# Finding a crystal with a given density among crystals of space group Pmmm

The target is a density of 4.860 g/cm³, with a tolerance of 0.100 g/cm³. There are 9 crystals of space group Pmmm to choose from. We calculate them one at a time, with PET-MAD-S 1.6 in UPET.

The mean atomic mass does not need to be calculated. The table below gives it for every candidate.

| candidate | mean atomic mass (u) |
|---|---|
| ZrPb3F10 | 64 |
| KPbIBrCl | 98 |
| Ti2AlGa | 48 |
| TaNbW2 | 160 |
| Ti4Si3Ge | 44 |
| Ti6Nb2Si7Ge | 46 |
| BaLaCd10 | 117 |
| W3MoO12 | 52 |
| Al3NiRu2 | 57 |

We can use earlier results for crystals of space group Pmmm. In these, a higher mean atomic mass usually comes with a higher density. So the mean atomic mass helps us choose.

The search starts at TaNbW2. There the density is 15.765 g/cm³.

This result is too high. So we pick a crystal with a lower mean atomic mass. We choose Ti6Nb2Si7Ge, whose mean atomic mass is 46 u. It gives 5.145 g/cm³.

The result is above what we want. We turn to Ti4Si3Ge, which has a lower mean atomic mass of 44 u. Its calculation gives 4.868 g/cm³.

This crystal fits. The search is over.